Finding the pressure at which HC2 (P2_1/c) has the wanted band gap

At which pressure does HC2 (P2_1/c) reach a band gap of 2.044 eV, within 0.020 eV? We settle this with vdW-DF-cx calculations done in Quantum ESPRESSO. The crystal structures were relaxed beforehand with HSE06+D3, a different method from the one used for these values. Only the settings 0, 2, 4 and 6 GPa are available for runs.

Our first calculation was done at 0 GPa. It gives 2.527 eV. The first run already used the setting at the end of the range, and its value came out too high. Only settings on one side remain, so the next run used 4 GPa, which gave 2.160 eV. Drawing a straight line through the last two results puts the target at roughly 5.3 GPa. The next run was therefore at 6 GPa, the nearest available setting, and gives 2.046 eV. This result is inside the tolerance, so the search is complete.